We search 12 crystals of space group I-42m that contain oxygen for one with a Debye temperature of 195.36 K, within 20.00 K. Each candidate is calculated separately with PET-OMat-S in UPET. For each candidate, the mean nearest-neighbour distance is known from earlier calculations:

```
candidate,mean nearest-neighbour distance (Å)
Li3PO4,1.72
VAu4O4,1.99
BeCd3O4,1.89
Li2FeSiO4,1.79
Li3VO4,1.84
Na3BiO4,2.16
Li3NbO4,1.93
Mg3BeO4,1.81
Be3CoO4,1.71
CaBe3O4,1.75
AlCd2AgO4,1.97
BeHg3O4,1.91
```

Earlier results for crystals of space group I-42m that contain oxygen show that a larger mean nearest-neighbour distance mostly goes with a lower Debye temperature. This guides the choice.

1. First candidate: Li2FeSiO4, with 645.95 K.
2. Since the result is too high, the next candidate has a larger mean nearest-neighbour distance: VAu4O4, at 1.99 Å, giving 191.98 K.

This crystal is the one we were looking for.